The question addressed was at what biaxial strain in the (0001) plane the volume per atom of Si3Ge6Sn5 (R3m) would be 26.314 Å³, with a tolerance of 0.030 Å³. It was answered by a series of GFN1-xTB calculations in tblite 0.8.0. No settings other than -1.5, -1, -0.5 and 0 % could be used for the runs.

A first calculation was carried out at -1.5 % and gave 26.212 Å³. The current value was too low, and because stretching a crystal usually gives it more volume, the search turned to the side this implied. At -1 % the result was 26.373 Å³. The target of 26.314 Å³ lay between the results for the neighbouring settings -1.5 % and -1 %, but neither came within the tolerance. The closer of the two was -1 %, with 26.373 Å³. A straight-line interpolation between the two results placed the target at about -1.18 %.